### Effective hole mass across crystals that contain antimony and the search for a target value

We want to find, among 16 crystals that contain antimony, one with an effective hole mass of 1.11 mₑ, give or take 0.05 mₑ. I calculate the effective hole mass with PBE+D3(BJ) in the unnamed code for one candidate after the other.

From earlier calculations, the band gap of each candidate is already known. Here they are:

| candidate | band gap (eV) |
|---|---|
| TaSbF8 (P2/m) | 2.393 |
| Al2SbAs (P3m1) | 0.370 |
| LiSbO2 (P3m1) | 1.367 |
| BiSbSeS2 (R3m) | 0.304 |
| InBi2SbTe4S2 (Pm) | 0.380 |
| ScBiSb2Te6 (Pm) | 0.457 |
| AgSbBr4 (P3m1) | 1.133 |
| Sb2PI2Cl (Pmc2_1) | 0.475 |
| BiSbSe2S (R3m) | 0.377 |
| SbI3F8 (P-1) | 1.593 |
| MgSbSe3 (R-3) | 0.867 |
| ScSbTe2S (R3m) | 0.709 |
| Sb2Te2S (R3m) | 0.451 |
| TaSbC2 (R3m) | 0.745 |
| BiSb3Se5S (Cm) | 0.334 |
| AgSbCl4 (P3m1) | 1.318 |

The choice was guided by earlier results for crystals that contain antimony, where those with a larger band gap mostly had a larger effective hole mass.

Starting with MgSbSe3, the result was 0.90 mₑ. That is too low, so the next candidate has a larger band gap: AgSbBr4, with 1.133 eV. It gave 1.09 mₑ. Since that is close enough to 1.11 mₑ, this crystal is the one the search was meant to find, and the search ends after two runs.